## A target change in volume per atom among germanium-doped crystals

Goal: among 12 germanium-doped crystals, find one whose change in volume per atom is 1.56 % within 0.20 %. Method: CHGNet 0.3.0+D3(BJ) calculations in the chgnet package, one candidate after another. The table below lists the distance to the site's neighbours for each candidate. These values come from earlier calculations.

| candidate | crystal structure | defect | mean distance to neighbours (Å) |
|---|---|---|---|
| SiS2 | CdI2 type | Ge-doped, cell of 27 atoms | 2.376 |
| Ga4SeS3 | P3m1 | Ge-doped, cell of 32 atoms | 2.449 |
| InSe | P6_3/mmc | Ge-doped, −4.5% biaxial strain in the (0001) plane, cell of 32 atoms | 2.539 |
| BaCd2P2 | P-3m1 | Ge-doped, cell of 30 atoms | 2.719 |
| Al5GaSb2P4 | Cm | Ge-doped, cell of 24 atoms | 2.475 |
| MnAl2Te4 | I-42m | Ge-doped, cell of 28 atoms | 2.690 |
| GaIn3As4 | P-43m | Ge-doped, cell of 32 atoms | 2.466 |
| AlGaB4N6 | Pm | Ge-doped, cell of 24 atoms | 1.825 |
| RbNa2BO3 | Pmmn | Ge-doped, cell of 28 atoms | 1.762 |
| Ga2SbAs | P-4m2 | Ge-doped, cell of 32 atoms | 2.458 |
| Zn3P2 | P4_2/nmc | Ge-doped, cell of 40 atoms | 2.502 |
| Ga4Te3S | P3m1 | Ge-doped, −2% biaxial strain in the (0001) plane, cell of 32 atoms | 2.651 |

The choice is guided by earlier results for germanium-doped crystals. In these, the crystals with a larger distance to the site's neighbours mostly have a smaller change in volume per atom.

The first candidate is Ge-doped RbNa2BO3. Its change in volume per atom comes out as 4.97 %.

To lower the result, we choose a larger distance to the site's neighbours. The candidate Ge-doped Ga4SeS3 (2.449 Å) gives 0.59 %.

From the last two results, a straight line points to a distance to the site's neighbours near 2.297 Å. Ge-doped SiS2 is nearest among those left, with 2.376 Å, and gives 1.50 %.

This result is within the tolerance, so this is the crystal being sought.